Which strain along [001] under uniaxial stress gives CdTe (zinc blende) a uniaxial stress of 0.379 GPa, within 0.040 GPa? To find out, we ran PBE calculations in the unnamed plane-wave code at several settings. We were able to run the calculations at -1.6, -0.8, +0.8 and +1.6 %, and at no other settings.

At +0.8 %, the starting point, the result is 0.187 GPa. Because more stretching needs more tensile stress, a result that is too low tells us which side of the range to try next. We therefore choose +1.6 % and obtain 0.381 GPa. The search is therefore complete after two runs.